Looking among aluminium-doped crystals for a set substitution energy

Aim: among 13 aluminium-doped crystals, find one with a substitution energy of -1.64 eV, within 0.10 eV. Candidates are calculated one by one with PBE in VASP.

Values of change in volume per atom for the candidates come from earlier calculations and are given below.

\begin{tabular}{lrrr}
\hline
candidate & crystal structure & defect & change in volume (\%) \\
\hline
SnPb2S3 & P2\_1/m & Al-doped, cell of 24 atoms & -2.215 \\
MoSi2C3 & P3m1 & Al-doped, cell of 48 atoms & 0.592 \\
Si5Ge3C2 & R3m & Al-doped, cell of 30 atoms & 0.257 \\
ZnPt6Sn & P4/mmm & Al-doped, cell of 32 atoms & -0.108 \\
ZnCdSeS & R3m & Al-doped, cell of 28 atoms & 1.530 \\
IrSi & Pnma & Al-doped, cell of 32 atoms & -0.158 \\
NiRu & R-3m & Al-doped, cell of 32 atoms & 0.670 \\
PbTiO3 & I4/m & Al-doped, cell of 40 atoms & -2.723 \\
ZnCd3Te2Se2 & P3m1 & Al-doped, cell of 32 atoms & -0.441 \\
GaIn3O6 & R3 & Al-doped, cell of 40 atoms & -0.872 \\
HfGeSn2N4 & Cm & Al-doped, cell of 32 atoms & -0.661 \\
MoSn3S8 & R-3m & Al-doped, cell of 24 atoms & -2.501 \\
Rh3IrO8 & C2/m & Al-doped, cell of 24 atoms & -1.599 \\
\hline
\end{tabular}

In earlier results for aluminium-doped crystals, the substitution energy was mostly higher where the change in volume per atom was larger. This rule, limited to aluminium-doped crystals, informs the selection.

Starting with Al-doped MoSn3S8, the result is -1.26 eV. Above the target, so the search moves to a smaller change in volume per atom. Al-doped PbTiO3, with -2.723 %, gives -1.68 eV. This is the crystal that was looked for, so the search ends here.